We want the band gap of Y2MgTe4 (P-6m2) to equal 1.91 eV, within 0.01 eV. The setting we vary is the biaxial strain in the (0001) plane. Each run is an HSE06@PBE calculation in GPAW 26.7.0. The crystal structures were relaxed before these calculations. This was done with another method, PBE. Keep in mind that only a few settings are available. They are -1, 0, +1 and +2 %.

First we try -1 %. We obtain 1.85 eV. A result that is too low at the outermost setting leaves only one direction open. The subsequent run therefore used +1 %, for which the value was 1.91 eV. We have hit the target within the tolerance. The search is over.